## Screening crystals of space group P6_3/mmc by entropy at 298 K

Calculations with PBEsol in VASP are run on 12 crystals of space group P6_3/mmc, one after the other, until one has an entropy at 298 K of 57.52 J/(K·mol of atoms) within 1.00 J/(K·mol of atoms).

The mean nearest-neighbour distance of each candidate is known from earlier calculations:

```
candidate	mean nearest-neighbour distance (Å)
CoAgO2	1.95
La	3.62
KZnAs	2.79
ScN	2.13
ScAuO2	2.05
KNbO2	2.26
K3As	3.34
Na3P	2.87
Li3P	2.46
Nb2SiAs	2.53
K3P	3.27
ZrOs2	2.70
```

In earlier results for crystals of space group P6_3/mmc, mean nearest-neighbour distance and entropy at 298 K mostly rise together. We pick candidates with this in mind. The first candidate is K3P. Its entropy at 298 K comes out at 45.63 J/(K·mol of atoms). The result falls short of the target. We move to La, with a larger mean nearest-neighbour distance of 3.62 Å, and get 58.18 J/(K·mol of atoms). That is within the tolerance, so this crystal is the one sought. The search took two runs.